## Setting the mean nearest-neighbour distance of GeO2 (rutile) by adjusting the pressure

The aim is to find the pressure giving GeO2 (rutile) a mean nearest-neighbour distance of 1.882 Å, accurate to 0.001 Å. Each run is a PBEsol calculation in VASP 6.6.1. The set of possible runs is fixed: 0, 2.5, 5, 7.5 and 10 GPa.

A first calculation at 0 GPa yields 1.885 Å. As pressure usually brings the atoms closer together, and the result so far is too high, 2.5 GPa is tried next. It yields 1.881 Å.

That is close enough to the target of 1.882 Å, and the search stops after two runs. If we interpolate between the runs, exactly 1.882 Å corresponds to about 1.88 GPa.